### Searching crystals of space group R3m for a target elastic constant C44

Among 9 crystals of space group R3m, one with an elastic constant C44 of 19 GPa to within 4 GPa is sought. Each candidate in turn is calculated with SevenNet-0 in SevenNet 0.13.0. Earlier calculations give the volume per atom of each candidate, as listed below.

| candidate | volume per atom (Å³) |
|---|---|
| NaTi4BiO8 | 12.354 |
| HfTi3NbN5 | 10.325 |
| Zn3CdSeS3 | 22.463 |
| Zn2In2CdO6 | 14.018 |
| CdHgTeS | 31.407 |
| Si6GeC7 | 10.742 |
| TiMoN | 11.717 |
| Si2Sn2C | 20.836 |
| AlAgSeO | 19.124 |

Previous results for crystals of space group R3m show volume per atom and elastic constant C44 mostly moving in opposite directions, those with a larger volume per atom having a lower elastic constant C44. This guides the selection.

Zn2In2CdO6 is taken first, with a result of 31 GPa. Since the value is too high, Si2Sn2C is chosen next for its larger volume per atom of 20.836 Å³. It yields 21 GPa. It is thus the crystal that was looked for.